Among 8 crystals of space group P6_3/mmc, one is sought whose Young's modulus equals 139 GPa within 6 GPa. The candidates are calculated one after the other with PBE in SIESTA. Earlier calculations provide the mean nearest-neighbour distance for every candidate, as shown below.

| candidate | mean nearest-neighbour distance (Å) |
|---|---|
| TaC | 2.1418 |
| NbP | 2.4549 |
| Na2Te | 3.1918 |
| ScN | 2.1524 |
| Al | 2.8444 |
| Mg | 3.1747 |
| Na2S | 2.8577 |
| CsLiS | 2.8756 |

The choice is guided by earlier results for crystals of space group P6_3/mmc: where the mean nearest-neighbour distance is larger, the Young's modulus mostly takes a smaller value.

The first crystal calculated is TaC, with a result of 232 GPa.

As the value exceeds the target, the next candidate should have a larger mean nearest-neighbour distance. This is Al, at 2.8444 Å, which gives 82 GPa.

The last two results, joined by a straight line, point to a mean nearest-neighbour distance of about 2.5774 Å. The nearest candidate left is NbP (2.4549 Å), which gives 109 GPa.

A straight line through the last two results puts the target at a mean nearest-neighbour distance of about 2.0221 Å. Of the crystals left, ScN comes nearest, with 2.1524 Å. It gives 183 GPa.

The search therefore ends without a match. On the evidence of the results so far and the rule that guided the search, the wanted crystal should have a mean nearest-neighbour distance between 2.1524 Å and 2.4549 Å, yet none of the untried candidates falls within that interval. The closest value obtained was that of NbP, at 109 GPa.